Finding a suitable band gap among crystals that contain gallium

Here the question is which of 9 crystals that contain gallium reaches a band gap of 0.353 eV, within 0.030 eV. The candidates are calculated with PBE in Quantum ESPRESSO, one at a time.

The following table shows the formation energy of the candidates, as found in earlier calculations.

```
candidate    structure  formation energy (eV/atom)
Ga5As4P            R3m                       -0.36
Al5GaInAs6P         Cm                       -0.44
GaIn7As4P4        Pmm2                       -0.24
GaBAs2             R3m                        0.04
GaAlSb2         Pmc2_1                       -0.15
Ga5BiSb4           R3m                       -0.12
GaInSb2         P4/mmm                        0.10
GaIn2As3            Cc                       -0.27
ScGaInN3          I4mm                       -0.46
```

Earlier results for crystals that contain gallium show that those with a higher formation energy mostly have a smaller band gap, and this guides the choice of candidates. The search starts with Ga5BiSb4, which gives 0.000 eV. As the value falls short of the target, a crystal with a lower formation energy is chosen next. This is GaIn2As3, at -0.27 eV/atom, and the result is 0.000 eV. Below the target: a lower formation energy is needed, and Al5GaInAs6P, at -0.44 eV/atom, gives 1.116 eV. A straight line through the last two results puts the target at a formation energy of about -0.32 eV/atom. Of the remaining candidates, Ga5As4P comes nearest, with -0.36 eV/atom, and gives 0.362 eV. With this result the search ends: this crystal is the one that was looked for.